The pressure at which MgZnO2 (C2/m) reaches a target change in volume per atom

For MgZnO2 (C2/m), we search for the pressure that gives a change in volume per atom of -1.3 % within 0.2 %. The calculations use r2SCAN+D3(BJ)-ATM in the unnamed code. The available settings are 2.5, 5, 7.5 and 10 GPa, and no others.

Our first run uses 7.5 GPa and returns -3.7 %. The value is too low. With only one run we cannot tell the direction, so we try 10 GPa as well and obtain -4.8 %.

Drawing a straight line through the last two results, we expect the target at about 2.0 GPa. The nearest setting, 2.5 GPa, yields -1.3 %. This lies within the tolerance of the target, so the search ends.

The following table summarises all of these runs in the sequence in which they are carried out.

| pressure (GPa) | change in volume (%) |
|---|---|
| 7.5 | -3.7 |
| 10 | -4.8 |
| 2.5 | -1.3 |